We looked for a crystal with a mean nearest-neighbour distance of 2.730 Å, within 0.060 Å, among 11 crystals that contain copper. Each candidate was calculated in turn with r2SCAN+D3(BJ) in VASP 6.6.1. The values of the mean atomic mass, known in advance for each candidate, are collected below.

```
candidate          mean atomic mass (u)
CuSnO2 (P4/nmm)                      54
Cu3As (ReO3 type)                    66
Gd2CuO4 (I4/mmm)                     63
CuTe (rock salt)                     96
CuBr (wurtzite)                      72
CuC2N3 (Cmcm)                        22
Cu3Ag3Sn2 (Pm)                       94
CuS2 (R-3m)                          43
CuS (zinc blende)                    48
CuSnH12N2O6 (P-1)                    14
BaCuTeF (P4/nmm)                     87
```

The selection was guided by earlier results for crystals that contain copper, in which the mean nearest-neighbour distance was mostly larger where the mean atomic mass was higher. The first candidate was Cu3As, whose mean nearest-neighbour distance came out at 2.253 Å. The value lay below the target. The next candidate therefore had a higher mean atomic mass: BaCuTeF, with 87 u, which gave 2.653 Å. A straight line through the last two results put the target at a mean atomic mass of about 91 u. Of the candidates left, Cu3Ag3Sn2 came nearest, at 94 u, and it gave 2.748 Å. This crystal was therefore the one sought, and the search ended after three runs.